The aim is to find, among 14 crystals of space group P-62m that contain nitrogen, a crystal with a mean nearest-neighbour distance of 2.1140 Å, accepted within 0.0200 Å. Each candidate is calculated separately with PBEsol, using VASP 6.6.1.

Each candidate's mean atomic mass is already known. The table below lists these values.

| candidate | mean atomic mass (u) |
|---|---|
| TaNb2N3 | 68.13 |
| Ta5NbN6 | 90.14 |
| In3Te3N | 105.90 |
| Ca2H3NO6 | 16.10 |
| Sb3Te3N | 108.87 |
| NbVN2 | 42.97 |
| Zr3HfCr2N6 | 53.35 |
| TaNb4VN6 | 57.30 |
| NbV2N3 | 39.47 |
| W6P5N | 105.99 |
| Re3S3N2 | 85.35 |
| TaNb5N6 | 60.79 |
| Hf3S3N2 | 82.46 |
| HfNb2Mo3N6 | 61.35 |

Previous results for crystals of space group P-62m that contain nitrogen point to a common trend, in which candidates with a higher mean atomic mass mostly have a larger mean nearest-neighbour distance. This trend is used to pick the next candidate. The search begins with TaNb2N3, which gives 2.1930 Å. Since the value is too high, a candidate with a lower mean atomic mass is chosen next. This is TaNb5N6, whose mean atomic mass is 60.79 u, and its result is 2.1874 Å. To bring the value down, the next candidate should have a lower mean atomic mass. The choice is Zr3HfCr2N6, at 53.35 u, which gives 2.1465 Å. The last two results, joined by a straight line, meet the target at a mean atomic mass of about 47.44 u. Of the remaining crystals, NbVN2 (42.97 u) is closest. It gives 2.1265 Å. This value matches 2.1140 Å within the tolerance, so this crystal is the one that was looked for.